Among 12 crystals of space group Cc, the search looks for a band gap of 3.196 eV, within 0.100 eV. Each candidate is calculated in turn with PBEsol in VASP.

Candidates and their mean nearest-neighbour distance, known from earlier calculations:

```json
[
  {"candidate": "Sr2SeSO2", "mean nearest-neighbour distance (Å)": 2.02},
  {"candidate": "VPO5", "mean nearest-neighbour distance (Å)": 1.55},
  {"candidate": "Al2Ga2CO4", "mean nearest-neighbour distance (Å)": 1.82},
  {"candidate": "ScAgSeS", "mean nearest-neighbour distance (Å)": 2.48},
  {"candidate": "SiO2", "mean nearest-neighbour distance (Å)": 1.62},
  {"candidate": "AlInSe3", "mean nearest-neighbour distance (Å)": 2.41},
  {"candidate": "Mg2HfSiO6", "mean nearest-neighbour distance (Å)": 1.83},
  {"candidate": "AlInBSb3", "mean nearest-neighbour distance (Å)": 2.44},
  {"candidate": "ScInO3", "mean nearest-neighbour distance (Å)": 2.09},
  {"candidate": "GeO2", "mean nearest-neighbour distance (Å)": 1.75},
  {"candidate": "SnO2", "mean nearest-neighbour distance (Å)": 1.95},
  {"candidate": "Li3TaTe2Se2", "mean nearest-neighbour distance (Å)": 2.52}
]
```

Guide for crystals of space group Cc, from earlier results: a larger mean nearest-neighbour distance mostly comes with a smaller band gap.

Calculated first, GeO2 has a band gap of 3.494 eV. Too high. Next comes Al2Ga2CO4, with a larger mean nearest-neighbour distance of 1.82 Å, giving 3.254 eV. The match to 3.196 eV identifies this crystal as the one sought. Two runs were made in all.